### A search of crystals of space group Fm-3m that contain oxygen for a given Debye temperature

The task is to find a crystal with a Debye temperature of 413.69 K, within 10.00 K, among 15 crystals of space group Fm-3m that contain oxygen. The Debye temperature of each candidate is computed separately with r2SCAN in the unnamed code.

Values of volume per atom for the candidates, known from earlier calculations, are given in the table.

| candidate | volume per atom (Å³) |
|---|---|
| Sr2FeBiO6 | 13.33 |
| Ba2ZrTaO6 | 14.28 |
| KLaHf2O6 | 13.88 |
| K2TaVO6 | 11.75 |
| SrCaTi2O6 | 11.68 |
| BaLaZr2O6 | 14.61 |
| Ca2MgTeO6 | 11.80 |
| Ca2LiReO6 | 11.23 |
| Sr2HfPbO6 | 14.49 |
| KLaSn2O6 | 13.30 |
| BaSrTi2O6 | 12.35 |
| LiRePb2O6 | 12.42 |
| Sr2FeRuO6 | 12.14 |
| BaTi2PbO6 | 12.47 |
| K2TaBiO6 | 13.49 |

Earlier results for crystals of space group Fm-3m that contain oxygen show that those with a larger volume per atom mostly have a lower Debye temperature. This guides the choice of the next candidate.

A first calculation, for K2TaVO6, yields a Debye temperature of 679.07 K. This result is too high. A crystal with a larger volume per atom is tried next. That is Ba2ZrTaO6, with a volume per atom of 14.28 Å³. It gives 488.10 K. The value exceeds the target, so the choice moves to a larger volume per atom. BaLaZr2O6 (14.61 Å³) gives 410.61 K. The condition is satisfied, and the search is complete after three runs.